## Finding a crystal with a set band gap among crystals that contain sodium

The aim is to find, among 12 crystals that contain sodium, a crystal with a band gap of 7.9 eV, to within 0.3 eV. Each candidate is calculated in turn with HSE06@PBE in GPAW 26.7.0. Structures had been relaxed with r2SCAN prior to these runs.

The table shows the mean atomic mass, which is known for all candidates.

| candidate | structure | mean atomic mass (u) |
|---|---|---|
| Na3Y3Se2S4 | P-1 | 51.82 |
| NaF | rock salt | 20.99 |
| Na2AgSbBr6 | Fm-3m | 75.50 |
| Na2PtH6 | Fm-3m | 27.46 |
| K5NaTe3 | P-62m | 66.81 |
| NaHfNbPbO6 | F-43m | 59.76 |
| NaPO3 | R-3c | 20.39 |
| Na2IBr | P4/mmm | 63.20 |
| NaHSO4 | P2_1/c | 17.15 |
| NaBr | rock salt | 51.45 |
| NaGeI3 | cubic perovskite | 95.26 |
| Na2CO3 | C2/m | 17.66 |

Among crystals that contain sodium, a higher mean atomic mass has mostly gone with a smaller band gap in earlier results. This guides which candidate I try next.

1. My first run is for Na2PtH6. The band gap is 4.5 eV.
2. Below the target, so the next candidate should have a lower mean atomic mass. NaHSO4, at 17.15 u, gives 7.8 eV.

That puts it within the tolerance of the target, so this is the crystal sought, found after two runs.